**Looking among films with (11-20) faces for one with a given ionisation energy**

The question is which of 12 films with (11-20) faces has an ionisation energy of 5.82 eV, within 0.08 eV. The ionisation energy is calculated for one candidate at a time with HSE06 in VASP. The crystal structures were relaxed beforehand with PBE. The candidates and their band gaps, as obtained in earlier calculations, are as follows:

\begin{tabular}{lrrr}
\hline
candidate & crystal structure & film & band gap (eV) \\
\hline
GaIn2SbAs2(11-20) & P3m1 & 8.8 Å & 1.39 \\
LiAlO2(11-20) & R-3m & 12.7 Å & 5.10 \\
MgCdTe2(11-20) & R3m & 4.6 Å & 3.13 \\
InCuSeS(11-20) & R3m & 8.0 Å & 1.22 \\
Cu3AuSO(11-20) & R3m & 9.8 Å & 1.94 \\
SrZn2As2(11-20) & P-3m1 & 8.5 Å & 1.47 \\
Si3Sn(11-20) & R3m & 8.1 Å, H-capped & 1.80 \\
AlGaPN(11-20) & P3m1 & 5.2 Å & 2.13 \\
Al2InSb2As(11-20) & P3m1 & 4.4 Å & 2.13 \\
Li4SeS(11-20) & R-3m & 4.2 Å & 4.10 \\
Na3BrCl2(11-20) & P-6m2 & 4.0 Å & 5.96 \\
GaCuO2(11-20) & P6\_3/mmc & 7.6 Å & 2.02 \\
\hline
\end{tabular}

The choice of candidates is guided by earlier results for films with (11-20) faces, in which a larger band gap has mostly gone together with a higher ionisation energy. The first candidate is MgCdTe2(11-20), and its ionisation energy comes out at 6.20 eV. The result is too high, so a crystal whose band gap is smaller comes next. That is AlGaPN(11-20) (2.13 eV), which gives 5.86 eV. This is the crystal we were looking for, so the search stops here.